The aim is to find the biaxial strain in the (11-20) plane at which the volume per atom of LiO (P6_3/mmc) reaches 7.858 Å³, to within 0.020 Å³. This is answered with PBEsol calculations in VASP. It should be borne in mind that the workflow permits runs at -1, 0, +1 and +2 % alone.

The first run, at +1 %, gives 8.118 Å³. It is known that stretching a crystal usually gives it more volume. With the present value too high, the search therefore moves to −1 %, which returns 7.867 Å³. That lies within tolerance of the target of 7.858 Å³, and the search stops after two runs.